# Searching films with (110) faces for a given electron affinity

Among 17 films with (110) faces, one with an electron affinity of 0.98 eV is sought, within 0.20 eV. The electron affinity comes from PBEsol runs in Quantum ESPRESSO 7.5, one candidate after the other.

From earlier calculations, the band gap is known for every candidate:

```
candidate      crystal structure                    film  band gap (eV)
Ca3BN3(110)               P4/mmm                  10.0 Å           0.75
BaS(110)               rock salt                   9.1 Å           2.07
Cd3Te2S(110)                   –  14 Å, S at the surface           0.82
Ga2AsP(110)                    –   8 Å, P at the surface           1.06
Ba2YNbO6(110)              Fm-3m                   5.9 Å           2.39
PbTe(110)              rock salt                   9.1 Å           0.81
Na4H3F(110)               P4/mmm                   9.5 Å           3.40
KH(110)                rock salt                  11.9 Å           2.60
MgSiN2(110)                I-42d                  14.7 Å           2.76
GaAlN2(110)               P4/mmm                  10.3 Å           0.67
PdPtS2(110)                 Pmm2                  12.1 Å           0.27
GaN(110)             zinc blende                   9.5 Å           1.62
SnS(110)                    Pnma                   7.5 Å           1.03
Y2ScInN4(110)               P4mm                  11.9 Å           0.94
ZnSnP2(110)                I-42d                   4.0 Å           1.11
InN(110)             zinc blende                   7.0 Å           0.66
SiN2(110)                   Pa-3                   9.4 Å           0.51
```

For films with (110) faces, earlier results link a larger band gap to a smaller electron affinity in most cases, which helps pick the next candidate. The first candidate is Ca3BN3(110), with an electron affinity of 2.05 eV. The last result is too high. A larger band gap points to GaN(110) (1.62 eV), which gives 4.22 eV. The result of GaN(110) is further from the target, not closer. So more than the band gap is at work. The search goes on. Since the value is too high, Na4H3F(110) is tried next for its larger band gap of 3.40 eV. It gives 0.86 eV. That matches 0.98 eV within the tolerance. The search stops after three runs.